For AlGa2InO6 (R3), the strain along [1-100] under uniaxial stress required to bring the density to 6.09 g/cm³, within 0.01 g/cm³, was established by a series of MACE-MPA-0 calculations with MACE. The search is limited to the values -3, -1.5, 0, +1.5 and +3 %, at which calculations can be performed.

The first calculation, performed at 0 %, yielded 6.02 g/cm³.
The value obtained so far was too low. Since stretching a crystal usually lowers its density, the search moved to -3 %, which gave 6.09 g/cm³.
This is within the tolerance, and the search was therefore ended.